At what biaxial strain in the (0001) plane does the density of Li2TaSbO6 (R3) come to 6.788 g/cm³, within 0.009 g/cm³? The runs below, done with LDA in VASP, answer this. Keep in mind that we can run it at -1, -0.5, 0, +0.5 and +1 %, and at no other setting.

The first setting tried was 0 %, and it gave 6.747 g/cm³. The value so far is too low. Since stretching a crystal usually lowers its density, the next setting belongs on the side that corrects this, so I tried -1 %, which gives 6.838 g/cm³. A straight line through the last two runs reaches the target at about -0.45 %. The nearest setting available is -0.5 %, which gave 6.793 g/cm³. That meets the target within the tolerance, so there was no need to go further. In all, the search used three runs.